## Searching among crystals of space group Pm-3m for a given longitudinal speed of sound

Among 8 crystals of space group Pm-3m, we look for one with a longitudinal speed of sound of 3.9 km/s, within 0.2 km/s. The longitudinal speed of sound is calculated with r2SCAN in the unnamed plane-wave code for one candidate after another.

We start from values of volume per atom that were already calculated for every candidate:

```
candidate  volume per atom (Å³)
Ca3GeN                     22.0
TaO                        12.4
ScIn3N4                    12.3
Y3ZnN                      21.6
Sn3PbS4                    25.1
SnPb3S4                    26.2
VO                          9.8
NbO                        12.5
```

Earlier results for crystals of space group Pm-3m show that those with a larger volume per atom mostly have a lower longitudinal speed of sound. We use this to guide the choice.

The search opens with NbO. Its longitudinal speed of sound is 8.1 km/s.

Since we are above the target, we choose a crystal with a larger volume per atom. SnPb3S4, at 26.2 Å³, gives 3.8 km/s.

This value is within the tolerance, so this crystal is the one we wanted.